The task is to find the thickness of a film with (110) faces at which BeSe (zinc blende) has an ionisation energy of 5.869 eV, within 0.008 eV, using PBE+D3(BJ) calculations in GPAW. These values rest on structures that had already been relaxed with a different method, r2SCAN. Runs are possible at 3.7, 9.2, 14.6 and 20.1 Å, and at no other settings.

A first calculation is made at 3.7 Å. It returns 6.161 eV. With the first run at a limit of the range and its value too high, the remaining candidates all lie on one side. Trying 9.2 Å next gives 5.913 eV. Heading the right way but not yet there, the next calculation goes on to 14.6 Å. It returns 5.865 eV. With that, the target of 5.869 eV is met within the tolerance after three runs.